Task: among 8 films with (11-20) faces, find one with an ionisation energy of 4.900 eV, within 0.030 eV. Each candidate is calculated in turn with RPBE in SIESTA 5.4.2. The structures come from an earlier relaxation with PBEsol. The band gap of every candidate is known from earlier calculations. Here they are.

```
candidate         crystal structure   film  band gap (eV)
MgScGaO4(11-20)                 R3m  4.9 Å            3.3
GaInAs2(11-20)                  R3m  6.2 Å            0.4
MgCd3Se3S(11-20)                R3m  4.2 Å            2.6
CdHgTeSe(11-20)                 R3m  6.7 Å            1.3
TaCuO3(11-20)                  R-3c  5.2 Å            2.1
LaMg2TaO6(11-20)                R-3  5.6 Å            3.7
Cd3Se2S(11-20)                P-3m1  7.9 Å            0.8
ZnSnN2(11-20)                  P3m1  6.8 Å            0.2
```

The rule for films with (11-20) faces is simple. A larger band gap mostly comes with a higher ionisation energy. So band gap guides the search.

First candidate: Cd3Se2S(11-20). Result: 5.176 eV. That is too high. So a crystal with a smaller band gap is next: ZnSnN2(11-20), with 0.2 eV. It gives 4.883 eV. The result meets 4.900 eV. This is the crystal we sought, found after two runs.